Goal: the strain along [0001] under uniaxial stress where AlGa2InO6 (R3)'s mean nearest-neighbour distance comes to 1.927 Å, within 0.001 Å. Calculations are done with PBEsol in Quantum ESPRESSO. The choice of setting is limited to -3, -1.5, 0, +1.5 and +3 %.

At 0 %, the first run gives 1.932 Å.

The result is too high. Recall that stretching a crystal usually moves its atoms apart. We therefore try -3 % and get 1.927 Å.

This is within the tolerance. The search ends.